## Gap between filled and empty levels of SiO2 (Ima2) and the share of O replaced by N required for a given value

The task is to find the share of O replaced by N at which SiO2 (Ima2) has a gap between filled and empty levels of 0.86 eV, to within 0.02 eV. The answer is sought through PW91 calculations in SIESTA 5.4.2. All structures used here had first been relaxed with PBEsol. Only the settings 0, 4.17, 6.25 and 12.5 % may be used for the runs.

The first calculation, at 0 %, yields 6.54 eV.

At the extreme setting used first, the value was too high. This leaves only the settings on one side to be tried. The run at 6.25 % gives 0.86 eV.

That result lies within the tolerance, and the search is complete.